The question is which of 9 helium interstitials has a defect formation energy of 0.572 eV, to within 0.100 eV. Candidates are calculated one after the other with PBEsol in the unnamed code. The maximum shift of a host atom of every candidate is known from earlier calculations. The following table collects these values.

| candidate | crystal structure | defect | max. shift of a host atom (Å) |
|---|---|---|---|
| MoN | P6_3mc | He interstitial, cell of 33 atoms | 0.13 |
| Na3InP2O8 | C2/m | He interstitial, cell of 43 atoms | 0.11 |
| AgPd2Sn | P4/mmm | He interstitial, cell of 33 atoms | 0.23 |
| PaNa3F8 | I4/mmm | He interstitial, cell of 25 atoms | 0.03 |
| GaAlSb2 | P3m1 | He interstitial, cell of 37 atoms | 0.04 |
| Rh3Si2 | P-3m1 | He interstitial, −1% biaxial strain in the (0001) plane, cell of 31 atoms | 0.04 |
| Nb3S4 | P6_3/m | He interstitial, cell of 29 atoms | 0.00 |
| Sc4Ir7Si6 | Im-3m | He interstitial, cell of 35 atoms | 0.62 |
| ThAu2 | P6/mmm | He interstitial, cell of 37 atoms | 0.34 |

The choice among candidates rests on a trend seen earlier for helium interstitials. There, a higher defect formation energy mostly accompanies a larger maximum shift of a host atom. The search starts with the He interstitial in GaAlSb2, which gives 0.379 eV. The target lies above this value. The next crystal should have a larger maximum shift of a host atom, and the He interstitial in Na3InP2O8, at 0.11 Å, is chosen. Its result is 0.596 eV. It meets the target of 0.572 eV within the tolerance. The search ends after two runs.